For Sn (I4_1/amd), I want the shear strain between [110] and [001] that puts the mean nearest-neighbour distance at 3.0140 Å, within 0.0004 Å. The runs use PET-OMAD-S in UPET. I can give results for 0, +2.25, +4.5 and +6.75 % only, since these are the settings at which runs are possible.

I start at 0 %, which gives 3.0202 Å. At the extreme setting used first, the computed value is too high. The remaining settings lie on a single side, and +2.25 % is taken next. It gives 3.0166 Å. A linear estimate gives about +3.9 %. The nearest setting to that is +4.5 %, where the result is 3.0138 Å. This is within the tolerance, so I stopped after three runs.